The goal is a volume per atom of 14.343 Å³ for Nb2O5 (C2/m), with a tolerance of 0.020 Å³. We vary the strain along [001] under uniaxial stress and calculate each case with PET-OMat-S+D3(BJ) in UPET 0.3.1. The choice is restricted. Runs are possible at -1.2, 0, +1.2 and +2.4 %, and not at values in between.

A first calculation at 0 % gives 14.472 Å³. Here the result is too high. Since stretching a crystal usually gives it more volume, we can tell where to look rather than guess. The next run uses −1.2 %, and it yields 14.357 Å³. This meets the target of 14.343 Å³ within the tolerance. The search took two runs.